Which of 11 crystals that contain arsenic has a Fermi velocity of 10.2 ×10⁵ m/s, within 0.2 ×10⁵ m/s? We calculate the Fermi velocity with r2SCAN+rVV10 in VASP 6.6.1, one candidate at a time. The crystal structures used here had been relaxed beforehand with PBE.

For all candidates, the mean atomic mass is known in advance:

| candidate | structure | mean atomic mass (u) |
|---|---|---|
| AlInSbAs | R3m | 84.6 |
| Fe2AsP | P-6m2 | 54.4 |
| NiAs | NiAs type | 66.8 |
| In2SbAs | P-4m2 | 106.6 |
| In2SbAs | R-3m | 106.6 |
| InBSbAs | R3m | 80.6 |
| Hg2AsF | R3m | 123.8 |
| GaInAsN | Pmm2 | 68.4 |
| MgRuAs2 | R3m | 68.8 |
| Cr2AsP | P-6m2 | 52.5 |
| VWAsC | R3m | 80.4 |

The choice is guided by earlier results for crystals that contain arsenic, in which a higher mean atomic mass mostly goes with a higher Fermi velocity.

1. Starting with NiAs, we obtain 5.8 ×10⁵ m/s.
2. The value is too low. In2SbAs (P-4m2), whose mean atomic mass is higher at 106.6 u, comes next and gives 10.3 ×10⁵ m/s.

This matches the target of 10.2 ×10⁵ m/s within the tolerance, so this crystal is the one we were looking for, found after two runs.